# Finding a target elastic constant C11 among crystals of space group P3m1

An elastic constant C11 of 59.4 GPa, within 10.0 GPa, is looked for among 11 crystals of space group P3m1. Candidates are calculated singly with SevenNet-0 in SevenNet.

For reference, mean nearest-neighbour distance is listed below for all candidates, taken from calculations made earlier.

<table>
<tr><th>candidate</th><th>mean nearest-neighbour distance (Å)</th></tr>
<tr><td>Zn2TeS</td><td>2.458</td></tr>
<tr><td>Ag2AuSn</td><td>2.892</td></tr>
<tr><td>La2LuY3O9</td><td>2.321</td></tr>
<tr><td>Hf2TiCN2</td><td>2.214</td></tr>
<tr><td>Al2GaNi2</td><td>2.433</td></tr>
<tr><td>TaNbN2</td><td>1.962</td></tr>
<tr><td>Hg2BiI</td><td>2.947</td></tr>
<tr><td>FeCoNi</td><td>2.447</td></tr>
<tr><td>Mg4TeSe3</td><td>2.623</td></tr>
<tr><td>TaSiC2</td><td>1.942</td></tr>
<tr><td>ScInO3</td><td>2.138</td></tr>
</table>

Earlier results for crystals of space group P3m1 show that those with a larger mean nearest-neighbour distance mostly have a lower elastic constant C11. This was used to guide the choice of candidates.

1. For Al2GaNi2, the first candidate, an elastic constant C11 of 180.5 GPa is calculated.
2. With the result above the target, Ag2AuSn is calculated next, as its mean nearest-neighbour distance of 2.892 Å is larger. This yields 67.5 GPa.

With this, the sought crystal is found, and no further candidates were calculated.